At which pressure does the density of Nb3RuCN2 (I4mm) come to 8.509 g/cm³, within 0.010 g/cm³? We answered this with r2SCAN calculations in GPAW 26.7.0. Only 0, 2, 4 and 6 GPa are available as settings for the runs.

The first run, at 4 GPa, gives 8.588 g/cm³. It is known that pressure raises the density. The result so far was too high, so the next setting was 2 GPa. This gave 8.531 g/cm³. The value moved toward the target but did not reach it. The next run, at 0 GPa, gives 8.472 g/cm³. No available setting reaches 8.509 g/cm³ within the tolerance. The two neighbouring settings 0 GPa and 2 GPa give results on either side of it. Of these, 2 GPa is closer, with 8.531 g/cm³. Linear interpolation places the target at about 1.3 GPa.